For HgTe (wurtzite), the share of Hg replaced by Cd is adjusted until the calculated lattice parameter a lies within 0.0003 Å of 4.5865 Å. All runs use PET-OMAD-S in UPET. Calculations are available only at the following settings: 0, 16.7, 66.7, 83.3 and 100 %.

At 0 % the calculation yields 4.5987 Å.

With 66.7 %, the next run gives 4.5866 Å. This setting was chosen because the first run, made at the outermost available setting, gave a value above the target, which leaves settings on one side only.

The tolerance is met, and no further runs are needed. The search took two runs.